The task is to find, among 12 crystals that contain arsenic, a crystal with a volume per atom of 26.741 Å³, to within 0.500 Å³, calculating one candidate at a time with r2SCAN in VASP 6.6.1. The table below gives the mean atomic mass, which we already have for each candidate.

| candidate | mean atomic mass (u) |
|---|---|
| AlIn2Sb2As (Imm2) | 95.84 |
| Al4As2PN (Cm) | 37.84 |
| Al8Ga2SbAs5P4 (C2) | 48.78 |
| In4Cu2AsPSe4 (C222) | 84.01 |
| Nb2SiAs (P6_3/mmc) | 72.20 |
| AlGa2InAs4 (Cm) | 72.62 |
| AlGa4InAs6 (P3m1) | 72.52 |
| Ga3Sb2As (Imm2) | 87.94 |
| Al3Ga2In5Sb6As4 (Pm) | 91.24 |
| Ga2AsN (P3m1) | 57.09 |
| In6AsP2N3 (P3m1) | 72.32 |
| ZnSnAsP (P-4) | 72.50 |

So, going by earlier results for crystals that contain arsenic, a higher mean atomic mass mostly means a larger volume per atom, and that is how the candidate is chosen.

The first candidate is Al3Ga2In5Sb6As4, with a volume per atom of 29.407 Å³. We're above the target, so we pick In4Cu2AsPSe4, whose mean atomic mass of 84.01 u is lower. That gives 25.438 Å³. Drawing a straight line through the last two points, the target should sit near a mean atomic mass of 86.38 u. The closest remaining candidate is Ga3Sb2As, at 87.94 u, which gives 26.746 Å³. So this is the crystal we were looking for.